## Determination of the share of In replaced by Ga that yields a target bulk modulus in InN (zinc blende)

Using the unnamed code at the PBE level, we search for the share of In replaced by Ga at which the bulk modulus of InN (zinc blende) equals 148.5 GPa within 3.0 GPa. Runs could be performed exclusively at 0, 25, 50, 75 and 100 %, and no intermediate settings were considered.

A first calculation is made at 75 %, giving 156.4 GPa.

The value lies above the target. To establish the direction of change, a second run at 25 % is made, giving 131.7 GPa.

A straight line through the last two runs reaches the target at approximately 59 %. The nearest available setting, 50 %, gives 143.4 GPa.

The search concludes without a suitable setting. Between the neighbouring settings 50 % and 75 % the result passes through the target of 148.5 GPa, yet neither value is within the tolerance. Of the two, 50 % comes closest, with 143.4 GPa, and a linear estimate places the target at roughly 60 %.